At which biaxial strain in the (110) plane does LuRu3C (Pm-3m) have a strain normal to the plane of 1.998 %, within 0.200 %? Calculations with PBEsol in VASP provide the answer. The calculations can only be run at the following settings: -2.4, -1.2, +1.2 and +2.4 %.

At +2.4 %, the starting point, the result is −1.601 %. As a crystal that is stretched in a plane usually gets thinner across it, and the present value is too low, the search moves towards +1.2 %. With this setting we obtain −0.825 %. Drawing a straight line through the last two results, we expect the target near −3.2 %. We run the closest available setting, −2.4 %, and obtain 1.864 %. The result therefore meets the target of 1.998 % within the tolerance, and we end the search.

The table below lists every run described above, in the order in which it was made.

| strain (%) | normal strain (%) |
|---|---|
| 2.4 | −1.601 |
| 1.2 | −0.825 |
| −2.4 | 1.864 |